Screening of crystals that contain cadmium for a set mean nearest-neighbour distance

Here, 12 crystals that contain cadmium are candidates, and the task is to find one whose mean nearest-neighbour distance is 2.71 Å, within 0.05 Å. Mean nearest-neighbour distance is calculated for each in turn with PBEsol in VASP 6.6.1. The table lists the mean atomic mass of each candidate, which is already known.

<table>
<tr><th>candidate</th><th>structure</th><th>mean atomic mass (u)</th></tr>
<tr><td>La2YCd3</td><td>P-3m1</td><td>117.3</td></tr>
<tr><td>CdAg2SnSe2S2</td><td>Ama2</td><td>83.6</td></tr>
<tr><td>Mg2ZnCdO4</td><td>P3m1</td><td>36.3</td></tr>
<tr><td>Cd3BiAs2P</td><td>P-6m2</td><td>103.9</td></tr>
<tr><td>MgCd4O5</td><td>Cm</td><td>55.4</td></tr>
<tr><td>Cs2CdPbI6</td><td>Fm-3m</td><td>134.7</td></tr>
<tr><td>MgCd3Se2S2</td><td>Amm2</td><td>72.9</td></tr>
<tr><td>CdHgSeS</td><td>P3m1</td><td>106.0</td></tr>
<tr><td>MgZnCd2Se4</td><td>P222_1</td><td>78.8</td></tr>
<tr><td>ZrCd</td><td>P4/nmm</td><td>101.8</td></tr>
<tr><td>CdPb2H6</td><td>I4/mmm</td><td>59.2</td></tr>
<tr><td>Mg2Zn2CdTe5</td><td>Imm2</td><td>93.0</td></tr>
</table>

In earlier results for crystals that contain cadmium, crystals with a higher mean atomic mass mostly show a larger mean nearest-neighbour distance, and the candidates are chosen accordingly.

The search begins with MgZnCd2Se4, which gives 2.53 Å.

Too low. Next comes Mg2Zn2CdTe5, whose mean atomic mass is higher at 93.0 u, and it gives 2.72 Å.

The search is complete, since this crystal's result is within the tolerance.